The task is to pick from 13 crystals of space group Amm2 one whose density is 10.447 g/cm³, to within 0.300 g/cm³. I run PET-OMat-S calculations in UPET for one candidate after another.

Below is the mean atomic mass of every candidate, known before the search.

| candidate | mean atomic mass (u) |
|---|---|
| CoNi2Pd3 | 82.6 |
| Si3Ge2SnC2 | 46.5 |
| VCrB2 | 31.1 |
| HfTi3Si8 | 45.6 |
| Zr3Ru2WSi3 | 82.7 |
| In3Cu2Sn | 98.4 |
| Ba2TiSnO6 | 53.7 |
| TiTaCo12W2 | 81.5 |
| NbMnC2 | 43.0 |
| TiTaMo4 | 102.1 |
| Fe3Co4Ni | 57.7 |
| Al2NiCu2Ag3 | 70.4 |
| Co4NiPt3B4 | 76.9 |

I choose using a trend from earlier results for crystals of space group Amm2: where the mean atomic mass is higher, the density is mostly higher as well. For In3Cu2Sn, my first candidate, I obtain 7.606 g/cm³. Too low. I move to a higher mean atomic mass and choose TiTaMo4 (102.1 u), which gives 10.491 g/cm³. This is the crystal I was looking for, found after two runs.